Selection of a crystal by formation energy from crystals that contain cadmium

This search looked for a formation energy of −0.5773 eV/atom, within 0.0600 eV/atom, among 15 crystals that contain cadmium. The formation energy was computed candidate by candidate with LDA in VASP. Each candidate's mean nearest-neighbour distance, as obtained in earlier calculations, is given in the following table.

| candidate | structure | mean nearest-neighbour distance (Å) |
|---|---|---|
| In2Cd | antifluorite | 2.91 |
| ZnCd2Pt | P4/mmm | 2.77 |
| MgZn3Cd2Se6 | P31m | 2.46 |
| MgZn4CdSe6 | P3m1 | 2.45 |
| MgZnCd4Se3S3 | Pm | 2.45 |
| MnCdTeSe | R-3m | 2.65 |
| Al2CdS4 | spinel | 2.42 |
| Mg5CdTe3S3 | P3m1 | 2.53 |
| CdPbSe2 | P3m1 | 2.68 |
| Na2Cd3Te4 | P-43m | 2.86 |
| Na2CdSe2O6 | R-3m | 1.88 |
| CdSiP2 | P3m1 | 2.29 |
| Li6ZnCd | R-3m | 2.70 |
| Mg2ZnCdO4 | P4/mmm | 2.18 |
| MgCd4Te2S3 | I4mm | 2.63 |

Among crystals that contain cadmium, a larger mean nearest-neighbour distance had mostly gone with a higher formation energy in earlier results. The search used this as a guide, within crystals that contain cadmium only.

First, MgZnCd4Se3S3 was calculated. Its formation energy came out as −0.7460 eV/atom. Below target, so the search moved to a larger mean nearest-neighbour distance: Mg5CdTe3S3 (2.53 Å) gave −1.0362 eV/atom. With Mg5CdTe3S3 the result moved away from the target, contrary to the rule of thumb. More than the mean nearest-neighbour distance was involved, so the search went on. Since the value fell short of the target, Li6ZnCd was chosen for its larger mean nearest-neighbour distance of 2.70 Å. Its result was −0.1468 eV/atom. A linear estimate from the last two results placed the target near a mean nearest-neighbour distance of 2.62 Å. The closest candidate left was MgCd4Te2S3, at 2.63 Å, which gave −0.5709 eV/atom. With this result inside the tolerance, the crystal was identified and no further candidates were examined. The search used four runs.